At which share of Si replaced by Ge does the mean nearest-neighbour distance of Si (diamond) reach 2.461 Å, within 0.005 Å? Calculations with PBEsol in GPAW answer this. The data set covers 0, 25, 62.5, 75 and 100 % and no other settings.

At 0 %, the first run gives 2.356 Å. At the end setting of the first run, the value was too low. So the search can only move one way. 25 % comes next, with a result of 2.372 Å. The last step helped, but not enough. Next is 62.5 %. It gives 2.415 Å.

The last step went the right way but not far enough. The next run is at 75 %, further on. It gives 2.424 Å. Moving further in the same direction, we run at 100 %. This gives 2.463 Å. The target is met at 100 %, with 2.463 Å, after five runs.